The question is which share of In replaced by Ga gives AlIn2As3 (Pm) a volume per atom of 25.5 Å³, within a tolerance of 0.2 Å³. Each step is a calculation with PET-OMat-S, carried out in UPET 0.3.1. Because runs can only be performed at 0, 25, 50, 75 and 100 %, the question comes down to choosing among these settings.

A first calculation at 25 % yields 26.5 Å³. Since the value is too high and the direction is not yet known, a second run is made at 50 %. It yields 25.5 Å³. That is within the tolerance, so the search ends there, after two runs.